Finding the pressure that gives Mg (hcp) a chosen c-axis phonon-limited resistivity at 300 K

The pressure is adjusted until the c-axis phonon-limited resistivity at 300 K of Mg (hcp) lies within 0.1 μΩ cm of 3.0 μΩ cm. Each run uses PBEsol as implemented in the unnamed code. The search is restricted to 0, 2, 4, 6 and 8 GPa, since runs are possible at these settings alone.

The initial setting is 0 GPa. It gives 3.5 μΩ cm. The first run was made at an extreme setting. Its result was too high. This left only the settings on one side as candidates. The next choice was 2 GPa, which gave 3.2 μΩ cm.

Drawing a straight line through the last two points places the target near 3.3 GPa. At 4 GPa, the nearest setting, the result is 3.0 μΩ cm. This value is within the tolerance. The search ends after three runs.